Finding the pressure that gives YAl2InN4 (Pmmm) a chosen lattice parameter a

We vary the pressure for YAl2InN4 (Pmmm). The goal is a lattice parameter a of 3.1477 Å, within 0.0020 Å. The calculations use PBEsol in VASP. The runs are limited to 0, 2.5, 5 and 7.5 GPa.

At 5 GPa, the first run gives 3.1578 Å. The last result was too high. The next step follows from the fact that pressure usually shortens the lattice parameters. We therefore try 7.5 GPa. The run gives 3.1469 Å. The result agrees with 3.1477 Å within the tolerance. The search ends after two runs.